You wanted to know which of the 14 films with (11-20) faces that contain arsenic has a density of states near the Fermi level of 0.494 states/eV per atom, within 0.020 states/eV per atom. Since the density of states near the Fermi level has to be calculated for one candidate at a time, I ran them one after another with PBE in GPAW. For each candidate, the mean nearest-neighbour distance is known from earlier calculations. Here they are:

| candidate | crystal structure | film | mean nearest-neighbour distance (Å) |
|---|---|---|---|
| Ba2ScAsC(11-20) | P-6m2 | 4.2 Å | 2.66 |
| CoAuAs2(11-20) | P-3m1 | 7.7 Å | 2.40 |
| ZnGeAsP(11-20) | R3m | 6.0 Å | 2.38 |
| Ti2GaAs3(11-20) | P-6m2 | 5.4 Å | 2.51 |
| NaSn2As2(11-20) | R-3m | 4.1 Å | 2.66 |
| CaV2As2(11-20) | P-3m1 | 5.9 Å | 2.49 |
| GaBAs2(11-20) | P3m1 | 5.6 Å | 2.18 |
| NiSnAs2(11-20) | R3m | 8.0 Å | 2.45 |
| Ni2AsI(11-20) | P-6m2 | 3.7 Å | 2.39 |
| TiInAs2(11-20) | P3m1 | 4.2 Å | 2.68 |
| CoNiSi2As2(11-20) | R3m | 8.2 Å | 2.34 |
| NiAs(11-20) | NiAs type | 11.0 Å | 2.38 |
| ZnSiAsP(11-20) | R3m | 9.7 Å | 2.33 |
| CoAgAs4(11-20) | R-3m | 6.3 Å | 2.42 |

Among films with (11-20) faces that contain arsenic, a larger mean nearest-neighbour distance has mostly gone with a higher density of states near the Fermi level in earlier results, which helped decide which candidate to try. The first candidate was ZnGeAsP(11-20), with a density of states near the Fermi level of 0.415 states/eV per atom. That is too low, so next I took a crystal with a larger mean nearest-neighbour distance: CoAgAs4(11-20), whose mean nearest-neighbour distance is 2.42 Å. It gave 0.497 states/eV per atom. That matches 0.494 states/eV per atom, so this crystal is the one the search was after.